Search over thickness of a film with (11-20) faces for a set surface energy of InAlN2 (R3m)

The question is which thickness of a film with (11-20) faces brings the surface energy of InAlN2 (R3m) to 1.571 J/m², within 0.002 J/m². Calculations with PBEsol in Quantum ESPRESSO answer it. The available settings are 4.9, 6.6, 8.2 and 9.9 Å. No others can be run.

At 6.6 Å, the first result is 1.577 J/m².

The value exceeds the target. One run cannot show which way to go. A second run at 8.2 Å gives 1.572 J/m². This meets the target of 1.571 J/m² within the tolerance. The search stops after two runs.